At what share of V replaced by Hf is the volume per atom of VCo (CsCl type) 13.00 Å³, to within 0.20 Å³? We find out with r2SCAN-L calculations in VASP. Runs are possible only at 0, 25, 50, 75 and 100 %.

Starting at 75 %, the calculation returns 14.99 Å³. The value is too high. To learn which way it moves, we run at 100 % as well and obtain 15.88 Å³. The last two runs, joined by a straight line, point to about 19 %. The next run, at 25 %, the nearest available setting, gives 13.09 Å³. This meets the target of 13.00 Å³ within the tolerance, and the search stops.

This table collects the runs described above and keeps their original order.

```json
[
  {"share replaced (%)": 75, "volume per atom (Å³)": 14.99},
  {"share replaced (%)": 100, "volume per atom (Å³)": 15.88},
  {"share replaced (%)": 25, "volume per atom (Å³)": 13.09}
]
```